For ZnTe (zinc blende), the share of Zn replaced by Cd is to be found at which the band gap equals 0.73 eV within 0.03 eV. Runs are made with PBEsol in Quantum ESPRESSO 7.5. The available settings are restricted to 0, 25, 50, 75 and 100 %.

The first run, at 0 %, gives 1.26 eV. The first run was made at an extreme of the available settings, and the value obtained was too high. Only the settings on one side therefore remain, and 50 % is taken next. It gives 0.81 eV. The change was in the right direction but too small. A run further on, at 75 %, gives 0.74 eV. The result agrees with the target, 0.73 eV, to within the tolerance. The search is therefore stopped.

The runs described above are listed below in the order in which they were carried out.

```
share replaced (%)  band gap (eV)
0                            1.26
50                           0.81
75                           0.74
```